Searching among crystals of space group Fm-3m for a chosen maximum zone-centre phonon frequency without LO shift

Our question is which of 15 crystals of space group Fm-3m has a maximum zone-centre phonon frequency without LO shift of 900 cm⁻¹, allowing a tolerance of 30 cm⁻¹. We calculate the maximum zone-centre phonon frequency without LO shift with PBEsol in GPAW 26.7.0, one candidate after another.

The bulk modulus of each candidate is already known from earlier calculations, and the table below lists it.

```
candidate	bulk modulus (GPa)
NbAlPb2O6	185.38
Cs2AgBiBr6	26.77
K3Sb	14.15
K2CuAsCl6	39.98
Li3Zn	25.37
CsGaCl3	25.44
Li3Mg	19.24
BaSrTi2O6	183.09
NiW3	288.90
K2NbSbO6	176.42
Ba2SrSO6	125.49
Li3Bi	30.22
Ca2NbAlO6	185.41
Cs2TeCl6	11.48
K2NaAlF6	50.28
```

To choose among the candidates, we rely on earlier results for crystals of space group Fm-3m. In those, a higher bulk modulus has mostly been accompanied by a higher maximum zone-centre phonon frequency without LO shift. To get started, we calculate Cs2TeCl6 and obtain 280 cm⁻¹. To bring the value up toward the target, we pick a crystal with a higher bulk modulus, namely NbAlPb2O6 with 185.38 GPa. It yields 805 cm⁻¹. Estimate by straight line: bulk modulus ≈ 216.85 GPa. Next Ca2NbAlO6 (185.41 GPa): 890 cm⁻¹. So this is the crystal we were looking for, with a result close enough to 900 cm⁻¹. The search took three runs.